To find a mean nearest-neighbour distance of 1.8507 Å within 0.0200 Å among 12 crystals that contain oxygen, we calculated the candidates one at a time with rigid-ion Morse in LAMMPS. We already have the mean atomic mass for all candidates, as shown here:

| candidate | structure | mean atomic mass (u) |
|---|---|---|
| Sc2Ti2O7 | Fd-3m | 27.1 |
| Ba2SrSn3O9 | Cmmm | 57.5 |
| BaSr2Zr3O9 | Cmmm | 48.7 |
| Sr3Zr2O7 | I4/mmm | 46.4 |
| SnSiO4 | Pmma | 35.1 |
| Mg2Zn2SiSnO8 | Imm2 | 32.4 |
| ZrGe3O8 | Immm | 36.4 |
| GeSn3O8 | C2/m | 46.4 |
| Mg3ZnO4 | Imma | 25.3 |
| Li5AlO4 | Pmmn | 12.6 |
| SiO2 | C222_1 | 20.0 |
| Sr2ZrGeO6 | Fm-3m | 43.5 |

Since earlier results for crystals that contain oxygen show a higher mean atomic mass mostly going with a larger mean nearest-neighbour distance, the search follows that pattern when choosing candidates.

Starting with Sc2Ti2O7, we get 1.9785 Å. That is too high, so next comes a crystal with a lower mean atomic mass: Mg3ZnO4, at 25.3 u. It gives 2.0992 Å. Against the rule of thumb, Mg3ZnO4 moved the result away from the target. The mean atomic mass clearly isn't the whole story, so the search goes on. Since that is too high, we pick Li5AlO4, whose mean atomic mass is lower at 12.6 u. Its result is 1.8426 Å. Li5AlO4 meets the target with 1.8426 Å, after three runs.